We searched 12 crystals of space group I4mm that contain arsenic for a crystal whose bulk modulus equals 33.0 GPa to within 2.0 GPa, calculating one candidate at a time with MACE-MPA-0 in MACE. Earlier calculations had given the formation energy of every candidate. These values are collected in the following table.

```
candidate,formation energy (eV/atom)
Ca4BiAsO,-1.6553
Sr4Pd8BiSbAs4P2,-0.7397
La4Zn8As3PC4,-0.2449
La4Zn8AsP3C4,-0.2544
Ca4BiAs,-0.8219
Ca4AsPO,-1.7315
ScGaInAs3,-0.4253
Ba2Pd4SbAsP2,-0.7665
HfGaNi2As,-0.4754
SrPd2AsP,-0.7949
Ca4SnAs,-0.7295
Ca4SbAs,-0.8893
```

Among crystals of space group I4mm that contain arsenic, earlier results showed that the bulk modulus was mostly higher where the formation energy was higher, and candidates were chosen accordingly. For ScGaInAs3, the first crystal calculated, the result was 55.7 GPa. The result was too high, so a crystal with a lower formation energy was chosen next: Ca4SnAs, with a formation energy of -0.7295 eV/atom. It gave 35.5 GPa. A straight line through the last two results placed the target at a formation energy of about -0.7671 eV/atom. Of the remaining candidates, Ba2Pd4SbAsP2 came closest (-0.7665 eV/atom) and gave 46.9 GPa. Contrary to the expected trend, Ba2Pd4SbAsP2 gave a value further from the target, which showed that the formation energy was not the sole factor. The search was continued. Since the value exceeded the target, the next candidate had a lower formation energy. This was Ca4SbAs (-0.8893 eV/atom), which gave 33.4 GPa. With this result, the crystal that was looked for had been found.